I look among 8 crystals of space group R3m for one with a maximum zone-centre phonon frequency without LO shift of 279 cm⁻¹ within 20 cm⁻¹, calculating each candidate in turn with PET-OMAD-S in UPET.

The table gives the mean nearest-neighbour distance of each candidate, taken from earlier calculations.

```
candidate    mean nearest-neighbour distance (Å)
AlInB2N4                                    1.68
Ta3Al2Si2C3                                 2.23
Si5Sn3                                      2.45
ZnCd3HgTe5                                  2.76
Zn5Te3Se2                                   2.52
BiAs                                        2.82
GaAuNCl                                     2.32
LiGaSe2                                     2.37
```

My choice was guided by earlier results for crystals of space group R3m. In these, a larger mean nearest-neighbour distance mostly comes with a lower maximum zone-centre phonon frequency without LO shift.

My first calculation is for AlInB2N4 and gives 1193 cm⁻¹. The result is too high. I move to a larger mean nearest-neighbour distance and try Zn5Te3Se2 (2.52 Å), which gives 228 cm⁻¹. A linear estimate from the last two results points to a mean nearest-neighbour distance near 2.48 Å. The closest remaining candidate is Si5Sn3, at 2.45 Å, which gives 457 cm⁻¹. The search ends here with no match. Judging by what I have computed and by the rule I followed, the mean nearest-neighbour distance should lie between 2.45 Å and 2.52 Å. Among the candidates I have not yet tried, none lies there. Of all the crystals I did compute, Zn5Te3Se2 came closest, with 228 cm⁻¹.